Matching a chosen formation energy within crystals of space group P-4m2

One at a time, 16 crystals of space group P-4m2 are calculated with SevenNet-l3i5 in SevenNet until one has a formation energy of -2.3317 eV/atom, within 0.1000 eV/atom.

The table lists the mean atomic mass of each candidate, which is already known.

| candidate | mean atomic mass (u) |
|---|---|
| LuNbO4 | 55.3 |
| Li4Ti2SiPbO10 | 28.8 |
| Au8GePb3 | 189.2 |
| NiPd2IrGe2 | 101.5 |
| NbMnCo3Cu3 | 64.4 |
| Zr3HfS8 | 59.1 |
| LuTaO4 | 70.0 |
| AlInSbP | 73.6 |
| FeCoNi3Pd3 | 76.3 |
| Bi2SCl2O | 89.5 |
| TaSiC2 | 58.3 |
| InNiSb2 | 104.3 |
| MnCoNi3Pt3 | 109.4 |
| Li4Ti2SiSnO10 | 23.9 |
| AlTlSb2 | 118.7 |
| AlGaIn2P4 | 56.3 |

Among crystals of space group P-4m2, a higher mean atomic mass has mostly gone with a higher formation energy in earlier results. The search uses this as a guide, within crystals of space group P-4m2.

First candidate: Au8GePb3. It gives -0.0176 eV/atom. Above the target, so the search moves to a lower mean atomic mass. MnCoNi3Pt3, with 109.4 u, gives -0.1852 eV/atom. Since the value is too high, Li4Ti2SiPbO10 is chosen for its lower mean atomic mass of 28.8 u. Its result is -2.3025 eV/atom. The crystal matches the target of -2.3317 eV/atom, so no further crystals need checking.